### Finding a crystal with a target minimum direct gap among crystals that contain carbon

Suppose we need a minimum direct gap of 1.907 eV, within 0.100 eV, and have 14 crystals that contain carbon to choose from. Using HSE03 in VASP 6.6.1, we calculate the minimum direct gap of one candidate after another. The crystal structures were relaxed beforehand with another method, PBE. We already have the mean atomic mass for all of them, as listed below.

| candidate | structure | mean atomic mass (u) |
|---|---|---|
| Ti2Si3C5 | P3m1 | 24.0 |
| TiSiC2 | R3m | 25.0 |
| Li4SiCO6 | C2 | 13.7 |
| SiCO4 | Cmmm | 17.3 |
| SnC | P6_3mc | 65.4 |
| SiC2 | P3m1 | 17.4 |
| HfSiC2 | P3m1 | 57.6 |
| TiSiC2 | P6_3mc | 25.0 |
| SiC7 | P-43m | 14.0 |
| HfSi2C3 | P6_3mc | 45.1 |
| GeSiC2 | P6_3mc | 31.2 |
| Sc2CS | P3m1 | 33.5 |
| SiC | R3m | 20.0 |
| TiSi2C3 | P6_3mc | 23.3 |

For crystals that contain carbon, earlier results suggest that the minimum direct gap is mostly smaller when the mean atomic mass is higher. We let this guide the search.

Starting with SiC2, we get a minimum direct gap of 3.737 eV. This lies above the target. A crystal with a higher mean atomic mass comes next, namely HfSi2C3 (45.1 u), and the result is 1.537 eV. This lies below the target. A crystal with a lower mean atomic mass comes next, namely Sc2CS (33.5 u), and the result is 1.942 eV. So this is the crystal we wanted, found after three runs.